**Dependence of the band gap of KLaTe2 (R-3m) on strain along [1-100] under uniaxial stress**

Sought: the strain along [1-100] under uniaxial stress that gives KLaTe2 (R-3m) a band gap of 1.350 eV ± 0.009 eV. Method: PBEsol. Program: SIESTA. Calculations are available only at -3, -2, -1 and 0 %.

The first run, at 0 %, gives 1.461 eV.

The value from the first run, taken at the outermost setting, was too high. This left one side of the range open, and -2 % was tried next, with the result 1.347 eV.

The deviation from the target 1.350 eV is within the tolerance, so the search stops here.